**Worked example: a target elastic constant C11 among crystals of space group I4mm that contain phosphorus**

Task: search 8 crystals of space group I4mm that contain phosphorus for an elastic constant C11 of 77.82 GPa within 9.00 GPa, running PET-OMat-S in UPET for one candidate at a time.

Below, volume per atom for each candidate, taken from earlier calculations.

| candidate | volume per atom (Å³) |
|---|---|
| Ti2V2Si4As3P | 14.940 |
| AlIn2SbP2 | 23.682 |
| SrAg2BiP | 24.762 |
| Ta2V2Si4As3P | 15.130 |
| Nb2V2Si4As3P | 15.196 |
| CaFe2AsP | 15.540 |
| BaNi2AsP | 19.465 |
| BaFe2AsP | 19.183 |

Use the trend found earlier for crystals of space group I4mm that contain phosphorus: a larger volume per atom mostly means a lower elastic constant C11.

The search begins with AlIn2SbP2, giving 112.52 GPa. Too high, so the next pick has a larger volume per atom: SrAg2BiP, 24.762 Å³, giving 78.66 GPa. This crystal meets the tolerance and ends the search.